**Finding the pressure that gives AlRh (CsCl type) the wanted lattice parameter a**

This search looks for the pressure that gives AlRh (CsCl type) a lattice parameter a of 2.953 Å, within 0.002 Å. All runs use r2SCAN in GPAW 26.7.0. Runs can only be done at the following settings: 0, 2.5, 5, 7.5 and 10 GPa.

At 0 GPa, the first calculation gives 2.990 Å.

Given that pressure usually shortens the lattice parameters, and with the last value too high, the search moves on to 5 GPa. That run gives 2.967 Å.

The last two runs, joined by a straight line, point to about 8.0 GPa. So we take 7.5 GPa, the closest available setting, which gives 2.957 Å.

The last step went the right way but not far enough, so we go further, to 10 GPa. It gives 2.947 Å.

Neither 7.5 GPa nor 10 GPa gets within the tolerance, even though the target of 2.953 Å lies between their results and no other setting sits between them. 7.5 GPa comes closest with 2.957 Å. Drawing a straight line between the two results gives about 8.5 GPa for the target.